Formation energy search among crystals of space group P-3m1

Candidates: 10 crystals of space group P-3m1. Target formation energy -0.207 eV/atom ± 0.030 eV/atom. One calculation per candidate, optB86b-vdW, VASP 6.6.1. Earlier calculations give the following mean nearest-neighbour distance for the candidates.

| candidate | mean nearest-neighbour distance (Å) |
|---|---|
| Ti2TaC3 | 2.1806 |
| SrSi2Sn2 | 2.8094 |
| Hf2TaC3 | 2.2729 |
| ZrHf | 3.1158 |
| SrTi2Si2 | 2.6999 |
| ReWS4 | 2.4083 |
| TaNb2C3 | 2.2282 |
| NiPtSn2 | 2.6356 |
| ZnNiSn2 | 2.5781 |
| Mn3CdTe4 | 2.8775 |

Previous results for crystals of space group P-3m1: larger mean nearest-neighbour distance, mostly higher formation energy. Used to order the candidates.

First candidate: NiPtSn2. Formation energy: -0.470 eV/atom.

To bring the result up, Mn3CdTe4 is calculated next, with a larger mean nearest-neighbour distance of 2.8775 Å. It gives -0.081 eV/atom.

From the last two results, linearly, target at mean nearest-neighbour distance ≈ 2.7991 Å. SrSi2Sn2 comes closest with 2.8094 Å and gives -0.147 eV/atom.

Linear estimate puts the mean nearest-neighbour distance at about 2.7475 Å, so SrTi2Si2 (2.6999 Å) is next. It gives -0.205 eV/atom.

This is the crystal sought. Search closed.